This search looks for the pressure at which the mean nearest-neighbour distance of C (P6_3/mmc) equals 1.5297 Å, to within 0.0004 Å. All runs are done with LDA in SIESTA. The search is limited to the settings 0, 2, 4, 6 and 8 GPa, since runs are possible there and nowhere else.

The first setting is 8 GPa, and it gives 1.5277 Å.

So far the result is too low. It is known that pressure usually brings the atoms closer together. This points to 6 GPa as the next setting, which gives 1.5297 Å.

This is within the tolerance. The search is complete.